Our aim was to find a candidate among 12 crystals of space group P4/mmm with a maximum zone-centre phonon frequency without LO shift within 20 cm⁻¹ of 182 cm⁻¹. The calculations were done one crystal at a time in GPAW 26.7.0 with PBEsol.

Earlier calculations give us the bulk modulus of each candidate, listed in the following table.

```
candidate   bulk modulus (GPa)
HfTaC2                  300.58
Li6BiAs                  34.68
Ti2RuMo                 208.88
SnPb3Te3Se               48.02
HfTiC2                  255.53
Hg2Ir                   129.56
FePd                    197.51
MnZn2Au                 136.90
NaSb                     37.43
Rb2SnPbI6                17.75
TaAl2Cu                 153.54
Pb2TeSe                  49.75
```

Our choice was guided by earlier results for crystals of space group P4/mmm, where those with a higher bulk modulus mostly also have a higher maximum zone-centre phonon frequency without LO shift. We started with SnPb3Te3Se, which gives 118 cm⁻¹. This is too low, so next we tried a crystal with a higher bulk modulus: Pb2TeSe, whose bulk modulus is 49.75 GPa. It gives 87 cm⁻¹. With Pb2TeSe the value moved the wrong way, even though the rule of thumb said otherwise. The bulk modulus alone does not settle it, so we went on. To bring the value up, I chose Hg2Ir, with a higher bulk modulus of 129.56 GPa, and it gave 188 cm⁻¹. Since this is within the tolerance of the target, we can stop here.